### Picking one of the crystals that contain aluminium by its formation energy

I was looking for one among 14 crystals that contain aluminium with a formation energy of -1.32 eV/atom, to within 0.10 eV/atom. Each candidate was calculated in turn in VASP 6.6.1 using r2SCAN. For each candidate, the mean nearest-neighbour distance from earlier calculations is shown in the table.

| candidate | mean nearest-neighbour distance (Å) |
|---|---|
| Al2TeC (I-42d) | 2.1748 |
| Sc2Al3InN6 (C2/m) | 2.1527 |
| Ti4AlInN2 (P-6m2) | 2.2904 |
| AlInS3 (R-3) | 2.4293 |
| Mg2AlGa3O8 (R-3m) | 1.9485 |
| La2YAlO6 (P2_1) | 2.0179 |
| Al3Ga2AsP4 (Imm2) | 2.3771 |
| AlGaS3 (C2/m) | 2.2935 |
| BaAlGeF (P4/nmm) | 2.6182 |
| LuSc2AlO6 (P-6m2) | 2.0111 |
| AlInAs2 (P-3m1) | 2.6979 |
| TiAlAg (P6_3/mmc) | 2.6735 |
| Al4P3N (Pm-3m) | 2.4240 |
| YSc2AlO6 (P-6m2) | 2.0191 |

In earlier results for crystals that contain aluminium, the formation energy was mostly higher when the mean nearest-neighbour distance was larger, which I used to pick the next candidate.

1. First I calculated AlInS3. Its formation energy was -0.97 eV/atom.
2. The result was above the target, so the next candidate needed a smaller mean nearest-neighbour distance. I chose Al3Ga2AsP4 (2.3771 Å), which gave -0.63 eV/atom.
3. The step to Al3Ga2AsP4 led away from the target, against expectation, so the mean nearest-neighbour distance did not tell the whole story. The search continued. Since the value was too high, I went for Ti4AlInN2, with a smaller mean nearest-neighbour distance of 2.2904 Å. It came out at -1.26 eV/atom.

With this crystal inside the tolerance, the search was complete after three runs.